## Finding the share of Ta replaced by V that gives Ta2O5 (Pmmn) the gap between filled and empty levels we want

We want the share of Ta replaced by V at which the gap between filled and empty levels of Ta2O5 (Pmmn) reaches 3.814 eV, within 0.030 eV, and we find it with HISS+SOC calculations in the unnamed plane-wave code. The settings we can actually compute are 0, 6.25, 12.5 and 25 %, and that is the full list.

We begin with 0 %, which gives 4.517 eV.

Starting at an end of the range, we get a value that is too high. That leaves one direction to search in. 12.5 % comes next and gives 3.921 eV.

Good direction, too short a step. We go further, to 25 %, and get 3.833 eV.

That falls inside the tolerance around the target, and we are done after three runs.